Goal: a volume per atom of 9.744 Å³ (within 0.030 Å³) for SiCO4 (P2), to be reached by adjusting the biaxial strain in the (001) plane. All runs used PBEsol in the unnamed plane-wave code. The runs were limited to 0, +1.5, +3 and +4.5 %. No other settings were possible.

The first run, at +4.5 %, gave 10.187 Å³.

Since the value was too high and stretching a crystal usually gives it more volume, the setting was moved to +1.5 %. That run gave 9.760 Å³. This result was close enough to the target of 9.744 Å³, within the tolerance, and the search was finished.